From 11 crystals of space group I-4m2, a crystal is to be identified whose mean nearest-neighbour distance is 2.59 Å, within 0.01 Å. The mean nearest-neighbour distance is obtained one candidate at a time from Stillinger-Weber calculations in LAMMPS 22 Jul 2025.

The mean atomic mass is known for every candidate and is given in the following table.

```json
[
  {"candidate": "ZnCd2SeS2", "mean atomic mass (u)": 72.2},
  {"candidate": "ZnCd2Te3", "mean atomic mass (u)": 112.2},
  {"candidate": "ZnHg2S3", "mean atomic mass (u)": 93.8},
  {"candidate": "Zn5TeSe2S2", "mean atomic mass (u)": 67.7},
  {"candidate": "Cd5TeS4", "mean atomic mass (u)": 81.8},
  {"candidate": "Cd3Hg2Te5", "mean atomic mass (u)": 137.6},
  {"candidate": "Zn2HgTe2Se", "mean atomic mass (u)": 110.9},
  {"candidate": "Cd3Hg2Se5", "mean atomic mass (u)": 113.3},
  {"candidate": "Cd3Hg2S5", "mean atomic mass (u)": 89.9},
  {"candidate": "Hg5TeSe2S2", "mean atomic mass (u)": 135.3},
  {"candidate": "CdHgSeS", "mean atomic mass (u)": 106.0}
]
```

Earlier results for crystals of space group I-4m2 show that those with a higher mean atomic mass mostly have a larger mean nearest-neighbour distance. This guides the choice of candidates. Starting with ZnCd2SeS2, the calculated mean nearest-neighbour distance is 2.46 Å. Since the value is too low, a candidate with a higher mean atomic mass is chosen, namely ZnHg2S3 (93.8 u). The calculation gives 2.45 Å. Against the rule of thumb, the result for ZnHg2S3 lies further from the target. Evidently the mean atomic mass does not account for everything, and the search goes on. To raise the result, the search moves to a higher mean atomic mass: Cd3Hg2Se5, with 113.3 u, gives 2.62 Å. The last two results suggest, by a linear estimate, a mean atomic mass of about 109.9 u. Zn2HgTe2Se is closest among those left, at 110.9 u. It yields 2.59 Å. The search is thus complete: this crystal meets the requirement within the tolerance.